**Search for a target band gap among crystals of three elements**

Which of 14 crystals of three elements has a band gap of 1.56 eV, within 0.20 eV? To answer this, the band gap is calculated for one candidate at a time with GLLB-SC in GPAW 26.7.0. The geometries come from an earlier relaxation with PBEsol.

Listed below is the mean atomic mass of each candidate, known before the search.

```
candidate,structure,mean atomic mass (u)
NaNbO2,P6_3/mmc,37
Al2GaSb3,I-4m2,81
TaAlO4,P-4m2,45
ZnHg5Te6,P1,153
BaTiO3,Amm2,47
SrSnO3,cubic perovskite,51
MgMoN2,P6_3/mmc,37
Pb2SeS,P4/nmm,131
ZnCd3Se4,P-43m,90
CuSbS2,Pnma,62
SnPbO3,Imma,75
GeSnO4,I-4m2,43
CdAl2O4,spinel,33
ZrTiO4,I4_1/a,34
```

Among crystals of three elements, a higher mean atomic mass has mostly gone with a smaller band gap in earlier results. The choice of candidate follows this. For the first candidate, BaTiO3, the band gap comes out as 4.13 eV. Too high a result leads to ZnCd3Se4, a candidate with a higher mean atomic mass (90 u). The calculation gives 1.61 eV. That crystal meets the target of 1.56 eV, and the search stops here.